### The minimum direct gap of KI (rock salt) as a function of the pressure

Using ABINIT 10.8.3 with G0W0@LDA, runs at several settings were made to find the pressure at which the minimum direct gap of KI (rock salt) is 6.434 eV, within 0.020 eV. The crystal structures used here had already been relaxed with r2SCAN before these calculations were carried out. Only the settings 0, 1.5, 3 and 4.5 GPa were available for the runs.

At 0 GPa, the first calculation gives 5.988 eV. A value below the target was obtained in the first run, which used a setting at one end of the range. The search is therefore continued on the one remaining side, with 3 GPa. The result is 6.312 eV. A straight line through the last two runs reaches the target at about 4.1 GPa, so the next run was made at the nearest available setting, 4.5 GPa, which gives 6.437 eV. This meets the target of 6.434 eV within the tolerance, which brought the search to an end.